Calculations with PBE in VASP 6.6.1 are used to find the biaxial strain in the (001) plane at which the volume per atom of Fe2Co3Ni3 (P-4m2) comes to 10.97 Å³, within 0.01 Å³. Runs are possible at -3, -2, -1 and 0 %, and not at any setting in between.

The result of the first run, at 0 %, is 11.07 Å³. It is known that stretching a crystal usually gives it more volume. As the value obtained so far is too high, the search moves to -1 %, and the result there is 10.98 Å³. This is close enough to the target to fall within the tolerance, and the search finishes with two runs.